## Tuning the density of TiTaW2Mo4 (P4/mmm) by means of the biaxial strain in the (001) plane

Target: a density of 12.45 g/cm³ for TiTaW2Mo4 (P4/mmm), within 0.02 g/cm³. The setting varied is biaxial strain in the (001) plane, and each run is carried out with EAM in LAMMPS 22 Jul 2025. The permitted settings are fixed at 0, +0.75, +1.5 and +2.25 %, and no other values can be requested.

At 0 %, the initial run yields 12.54 g/cm³. Because stretching a crystal usually lowers its density and the current value is too high, the workflow selects +0.75 % as the next setting. It returns 12.44 g/cm³. This meets the target of 12.45 g/cm³ within the tolerance, which concludes the search.